For ZrWMo2N4 (P2/m), the pressure is varied until the calculated mean nearest-neighbour distance equals 2.180 Å within 0.001 Å. All runs use MACE-MPA-0 in MACE 0.3.16. Calculations are available only at the following settings: 0, 1.5, 3 and 4.5 GPa.

The first run, at 0 GPa, gives 2.183 Å. At this stage the result is too high. It is known that pressure usually brings the atoms closer together. The search therefore moves to 3 GPa, where the value is 2.177 Å. Drawing a straight line through the two most recent results gives an estimate of about 1.5 GPa. At 1.5 GPa, the nearest setting available, the value is 2.180 Å. This is within the tolerance of the target, and the search ends.